Here we search 10 crystals that contain indium for one whose band gap comes to 0.6 eV within 0.1 eV. Calculations with PBE+D3 in CP2K 2026.2 are run for one candidate at a time.

We do not need to calculate the mean atomic mass, because it is already known for all candidates, and the table lists it.

```json
[
  {"candidate": "GaInP2 (P3m1)", "mean atomic mass (u)": 62},
  {"candidate": "In2SeS (R3m)", "mean atomic mass (u)": 85},
  {"candidate": "In4SbAs2P (P-42m)", "mean atomic mass (u)": 95},
  {"candidate": "AlGaIn2N4 (I-4)", "mean atomic mass (u)": 48},
  {"candidate": "AlGa2InP4 (P-4m2)", "mean atomic mass (u)": 51},
  {"candidate": "Li2InAs (P4/mmm)", "mean atomic mass (u)": 51},
  {"candidate": "GaIn2P3 (P3m1)", "mean atomic mass (u)": 65},
  {"candidate": "SrLiAlIn2P4 (P-42m)", "mean atomic mass (u)": 53},
  {"candidate": "AlIn3SbAs3 (P3m1)", "mean atomic mass (u)": 90},
  {"candidate": "InN (wurtzite)", "mean atomic mass (u)": 64}
]
```

Earlier results for crystals that contain indium show that those with a higher mean atomic mass mostly have a smaller band gap. We used this to guide our choice of candidates.

The calculation for AlGaIn2N4, the first candidate, gives 0.9 eV.

We need to bring the value down, so the next crystal should have a higher mean atomic mass. We pick InN (64 u) and get 0.0 eV.

The last two results define a straight line, which meets the target at a mean atomic mass of about 53 u. Of the remaining candidates, SrLiAlIn2P4 with 53 u is nearest to this, and it gives 0.6 eV.

That matches the target of 0.6 eV, and so this crystal is the one sought. The search took three runs in total.